### GaInSbAs (R3m): density controlled by biaxial strain in the (0001) plane

This entry determines the biaxial strain in the (0001) plane at which the density of GaInSbAs (R3m) reaches 5.37 g/cm³, within 0.02 g/cm³, using PBE calculations in VASP. Of all possible settings, only -4.5, -3, -1.5 and 0 % are covered by calculations.

At 0 %, the starting point, the result is 5.26 g/cm³. Given that stretching a crystal usually lowers its density, and that the present result is too low, the search continues with -3 %. The value there is 5.49 g/cm³. A straight line through the last two runs reaches the target at about -1.4 %. The nearest available setting is -1.5 %, which gives 5.37 g/cm³. That result meets the target of 5.37 g/cm³ within the tolerance, so no further runs are needed.